## Biaxial strain in the (001) plane required for a target volume per atom in LaNiSi (I4_1md)

This record addresses the following question: at which biaxial strain in the (001) plane does the volume per atom of LaNiSi (I4_1md) reach 19.7 Å³, within 0.1 Å³? The answer is determined by calculations with PBEsol in VASP 6.6.1. The search is restricted to the computed settings, namely -4.5, -3, -1.5 and 0 %.

The first run, at -3 %, gives 19.2 Å³. As stretching a crystal usually gives it more volume, and the value obtained so far was too low, the search continued with -1.5 %. The result was 19.4 Å³. From the last two points, a linear estimate puts the target at roughly +0.8 %. The nearest setting is 0 %, where the result is 19.7 Å³. The result is close enough to 19.7 Å³, so no further runs are needed. The search took three runs.